Target: a lattice parameter a of 5.955 Å (tolerance 0.006 Å) for RbHf2GaO6 (P4/mmm), adjusted through the pressure. Method: PET-MAD-S 1.6, UPET. Within this data set, the setting takes the values 0, 2.5, 5, 7.5 and 10 GPa only.

At 0 GPa, the first calculation yields 5.988 Å. It is known that pressure usually shortens the lattice parameters. As the value so far is too high, the next run used 2.5 GPa and yielded 5.956 Å. This meets the target within the tolerance, so the search terminates.